Finding a target volume per atom within crystals that contain molybdenum

Here 13 crystals that contain molybdenum are searched for a volume per atom of 14.9 Å³, within 0.3 Å³. r2SCAN+D3(BJ) runs in GPAW take them one after another. For all candidates, the mean atomic mass is available beforehand:

```
candidate	structure	mean atomic mass (u)
W3MoSeS7	P3m1	79.2
WMoSe4	Pmma	99.3
HfMoS4	Cm	67.1
WMoTe4	Pmn2_1	131.7
WMo2S6	P-6m2	63.1
ReMoS4	Pm	68.4
MoO3	Ama2	36.0
WMoTe4	P2_1/m	131.7
TaMoSe4	Cm	98.8
Mo2Se3S	P2/m	76.8
W3MoSeS7	Pm	79.2
NbW2MoSe8	Pmm2	99.0
Mo2TeSe2S	Pm	84.9
```

For crystals that contain molybdenum, a higher mean atomic mass has mostly come with a larger volume per atom in earlier results, and the choice uses this.

Mo2TeSe2S comes first, with a volume per atom of 20.9 Å³. The last result is above the target, so the search moves to a lower mean atomic mass. MoO3, with 36.0 u, gives 15.0 Å³. This is the crystal that was looked for.